I look among 12 crystals that contain bismuth for one with a mean nearest-neighbour distance of 2.7167 Å, within 0.0300 Å. Each candidate is calculated separately with PET-OMat-S in UPET. Below is the mean atomic mass of all candidates, known before the search.

| candidate | mean atomic mass (u) |
|---|---|
| Pb2BiPS6 (C2/m) | 85 |
| CaBi3 (Cu3Au type) | 167 |
| Sr2Ca2InBi (Pmm2) | 97 |
| CePdBi (half-Heusler) | 152 |
| Li6CoBi2 (P-62m) | 58 |
| GaInBiSb (R3m) | 129 |
| Ga3Ge2BiS8 (C222) | 59 |
| Y2PdPtBi2 (R3m) | 150 |
| K2SnBiAsS6 (P3) | 61 |
| Al2Ga3Bi2Sb3 (R3m) | 105 |
| Ag3Bi2AsS6 (P-3m1) | 84 |
| Ga4In4BiSb3As4 (R3m) | 101 |

In earlier results for crystals that contain bismuth, the mean atomic mass and the mean nearest-neighbour distance mostly rise together: a higher mean atomic mass usually means a larger mean nearest-neighbour distance. I let this guide the search.

Starting with CePdBi, I find 2.9717 Å. Since the value is too high, I move to GaInBiSb, whose mean atomic mass is lower at 129 u. The result is 2.8053 Å. By a straight line through the two latest results, the target should lie at a mean atomic mass near 117 u. The remaining crystal closest to this is Al2Ga3Bi2Sb3 (105 u). Its result is 2.7149 Å. It matches the target of 2.7167 Å within the tolerance, so this is the crystal I was looking for.